Among 8 crystals with the rock-salt structure that contain carbon, one is sought whose density equals 3.672 g/cm³ to within 0.300 g/cm³. Calculations with rSCAN in GPAW 26.7.0 are made for a single candidate at a time.

The candidates, with their previously known mean atomic masses, are these:

| candidate | mean atomic mass (u) |
|---|---|
| SnC | 65.36 |
| ZrC | 51.62 |
| GeC | 42.32 |
| TaC | 96.48 |
| VC | 31.48 |
| NbC | 52.46 |
| ScC | 28.48 |
| HfC | 95.25 |

Earlier results for crystals with the rock-salt structure that contain carbon show that those with a higher mean atomic mass mostly have a higher density, and this guides the choice of candidates. First to be calculated is VC, with a density of 5.859 g/cm³. Since the result is above the target, ScC is chosen next for its lower mean atomic mass of 28.48 u. Its result is 3.713 g/cm³. That matches the target of 3.672 g/cm³ to within tolerance, so this crystal is the one sought, found after two runs.